## Which of the crystals that contain niobium has the effective hole mass I am after

Using PBE in Quantum ESPRESSO 7.5, I compute the effective hole mass of one candidate after another among 14 crystals that contain niobium until one is at 1.8 mₑ to within 0.1 mₑ. I collected the minimum direct gap of the candidates from earlier calculations:

```
candidate,structure,minimum direct gap (eV)
Ba2NbAlO6,Fm-3m,3.02
Li2NbOF5,P3_1,4.26
YNbO4,P2/c,3.71
NbBiO4,P2/c,2.28
LiNbO3,R-3,3.97
NbAlSi2O8,I-4m2,3.45
Li2TaNbSe6,R3,0.44
Li2NbCo3O8,R-3m,0.91
RbLiNb2O6,R3,4.02
KNbS3,R3m,1.37
TaNbH2O6,R-3,2.66
YNbO4,Cmmm,2.43
CsLaNb2O7,P4/mmm,1.90
NbPbAsO6,P312,1.27
```

For crystals that contain niobium, earlier results suggest that when the minimum direct gap is larger, the effective hole mass is mostly larger as well. That guides my next pick.

For Li2NbOF5, the first candidate, the result is 3.3 mₑ. To bring the value down I chose NbBiO4, whose minimum direct gap of 2.28 eV is smaller. Its result is 0.9 mₑ. The last two results point, along a straight line, to a minimum direct gap near 3.02 eV. I ran Ba2NbAlO6, whose minimum direct gap is 3.02 eV, and got 1.2 mₑ. To bring the value up I chose YNbO4 (P2/c), whose minimum direct gap of 3.71 eV is larger. Its result is 1.8 mₑ. This is within tolerance, so the search ends here after four runs.